Tuning the lattice parameter a of FeNi3 (Cu3Au type) through the share of Ni replaced by Pd

The task was to set the share of Ni replaced by Pd so that FeNi3 (Cu3Au type) had a lattice parameter a of 3.650 Å, within 0.050 Å. Calculations with PBEsol in the unnamed code answered it. Runs were possible only at 0, 16.7, 83.3 and 100 %.

First we tried 83.3 %. That gave 3.781 Å. That was too high. One run did not show which way to go, so we tried 0 %. It gave 3.488 Å. We drew a straight line through the last two results. It hit the target near 46 %. We ran the closest setting, 16.7 %, and got 3.556 Å. No setting met the tolerance. The target of 3.650 Å lay between the results of two neighbouring settings, 16.7 % and 83.3 %. Of the two, 16.7 % came closer, with 3.556 Å. Joining the two results by a straight line gave about 45 % for the target.